We look for the biaxial strain in the (001) plane that brings the density of NbMoSi2Ge2 (Pm) to 6.96 g/cm³, allowing a deviation of 0.02 g/cm³. Each run uses PBE in CP2K. Only the settings -1.5, -0.75, 0, +0.75 and +1.5 % are available for the runs, so the answer has to be one of these.

At 0 %, the first calculation gives 6.80 g/cm³. The value so far is too low. Since stretching a crystal usually lowers its density, the next setting to try is -1.5 %, which gives 6.96 g/cm³. This is within the tolerance of the target, so the search ends here.